The search covers 10 crystals of space group P2/c. The target is a density of 10.7 g/cm³ with a tolerance of 0.1 g/cm³, and each candidate is calculated singly with SevenNet-l3i5+D3(BJ) in SevenNet 0.13.0. For each candidate the mean atomic mass is known in advance, as listed below.

<table>
<tr><th>candidate</th><th>mean atomic mass (u)</th></tr>
<tr><td>Hf2N2O</td><td>80.2</td></tr>
<tr><td>TaNbBi2O8</td><td>68.3</td></tr>
<tr><td>HfCl4</td><td>64.1</td></tr>
<tr><td>TaBi2PO8</td><td>63.2</td></tr>
<tr><td>HfSnO4</td><td>60.2</td></tr>
<tr><td>HfTiO4</td><td>48.4</td></tr>
<tr><td>TaBi2SbO8</td><td>70.7</td></tr>
<tr><td>TaBi2AsO8</td><td>66.8</td></tr>
<tr><td>ZrCl4</td><td>46.6</td></tr>
<tr><td>ZrHfO4</td><td>55.6</td></tr>
</table>

For crystals of space group P2/c, those with a higher mean atomic mass have mostly shown a higher density in earlier results. The choice of the next candidate follows this pattern. First, TaBi2SbO8 is examined. Its density is 7.4 g/cm³. The target lies above this value. The next crystal should have a higher mean atomic mass, and Hf2N2O, at 80.2 u, is chosen. Its result is 10.7 g/cm³. This crystal meets the target of 10.7 g/cm³ within the tolerance. Two runs were needed in total.